### Effective electron mass among crystals of three elements

Which of 13 crystals of three elements has an effective electron mass of 0.330 mₑ, within 0.020 mₑ? The effective electron mass is calculated with revPBE+D3(BJ) in GPAW 26.7.0, one candidate at a time. For each candidate, the minimum direct gap from earlier calculations is given in the table.

```
candidate  structure  minimum direct gap (eV)
Be4SeS3        P-43m                     2.60
Al2SeS         P-6m2                     2.34
Ga4P3N         P-4m2                     0.62
GaInSe2          R3m                     0.42
Cs2IF           R-3m                     3.84
Zn4SeS3        P-43m                     2.04
Al2GaP3         P3m1                     2.31
KLuS2           R-3m                     3.15
Al2GaSb3        P3m1                     0.74
RbLuS2          R-3m                     3.12
Cs2ClF          R-3m                     5.23
CsLuS2          R-3m                     2.83
In4SeS3         P3m1                     0.75
```

The choice is guided by earlier results for crystals of three elements, in which a larger minimum direct gap mostly coincides with a larger effective electron mass.

The search begins with CsLuS2. Its effective electron mass is 0.444 mₑ. This is too high, so a crystal with a smaller minimum direct gap is next: Zn4SeS3, with a minimum direct gap of 2.04 eV. It gives 0.170 mₑ. Joining the last two results by a straight line gives about 2.50 eV as the minimum direct gap for the target. Be4SeS3, with 2.60 eV, is nearest among those left and gives 0.341 mₑ. This crystal meets the target of 0.330 mₑ within the tolerance, and the search stops.